Searching crystals of space group Fm-3m that contain copper for a wanted Young's modulus

Which of 10 crystals of space group Fm-3m that contain copper has a Young's modulus of 101.7 GPa, within 3.0 GPa? To answer this, we run PET-OMat-S calculations in UPET 0.3.1, one candidate at a time.

Earlier calculations supply the volume per atom for all candidates, and I list them here.

| candidate | volume per atom (Å³) |
|---|---|
| Cu6PdPt | 12.800 |
| NiCu6Pt | 12.233 |
| InCu6Sn | 14.400 |
| RbKCu2F6 | 13.860 |
| Cu7W | 12.632 |
| Ni6Cu2C | 10.502 |
| CuPt7 | 15.174 |
| AlCu3 | 12.386 |
| Cs2CuPbBr6 | 34.736 |
| Cu7Au | 12.669 |

Earlier results show a trend for crystals of space group Fm-3m that contain copper. When their volume per atom is larger, their Young's modulus is mostly lower, so I let this guide the choice.

The first candidate is RbKCu2F6, and its Young's modulus is 82.7 GPa.

This is below the target, so we pick a crystal with a smaller volume per atom next: Ni6Cu2C, with a volume per atom of 10.502 Å³. It gives 193.5 GPa.

Drawing a straight line through the last two points, we find the target at a volume per atom of roughly 13.284 Å³. We choose Cu6PdPt, whose volume per atom of 12.800 Å³ lies closest, and obtain 156.4 GPa.

The search toward the target of 101.7 GPa ends without a match. Based on the results and the rule I follow, the volume per atom should lie between 12.800 Å³ and 13.860 Å³, but none of the candidates I have not yet tried falls there. The closest value belongs to RbKCu2F6: 82.7 GPa.